## V2GeSn (Pmmm): volume per atom against pressure

Target: a volume per atom of 15.47 Å³ for V2GeSn (Pmmm), within 0.06 Å³. The pressure is varied in PET-OMat-S runs with UPET 0.3.1. The only available settings are 0, 4, 8 and 12 GPa.

The first run, at 0 GPa, gives 16.35 Å³. The value so far is too high. Since pressure lowers the volume per atom, the next run uses 4 GPa, which gives 15.87 Å³.

From the last two runs, a straight line points to about 7.3 GPa. Running at the nearest setting, 8 GPa, gives 15.44 Å³. This meets the target of 15.47 Å³ within tolerance, and no further runs are needed.

The table lists every run from this page in the order it was made.

```
pressure (GPa)  volume per atom (Å³)
0                              16.35
4                              15.87
8                              15.44
```